Calculations with GPAW 26.7.0 at the SCAN level are applied to 11 crystals that contain gallium, one at a time, to find a crystal whose band gap is 1.12 eV within 0.20 eV. Structural relaxation preceded the calculations and was performed with LDA.

The table below gives the mean atomic mass of each candidate, which is known beforehand.

```
candidate,structure,mean atomic mass (u)
Ga4P3N,Amm2,48
GaIn2AsP2,Imm2,73
ScAlGa2S6,R3,40
Al5GaN6,R3,24
GaAlP2,P3m1,40
AlGa4In3P8,R3m,56
AlGa4In3Sb8,R3m,102
Ga4SbP3,Amm2,62
GaInO3,R3c,47
ScAlGa2O6,R3,31
GaAs,wurtzite,72
```

The choice of candidates was guided by earlier results for crystals that contain gallium, in which a higher mean atomic mass is mostly accompanied by a smaller band gap. Beginning with Al5GaN6, one obtains a band gap of 4.57 eV. Too high a result leads next to GaAs, whose mean atomic mass of 72 u is higher, and the calculation gives 1.02 eV. This value matches the target of 1.12 eV within the tolerance, so this crystal is the one sought.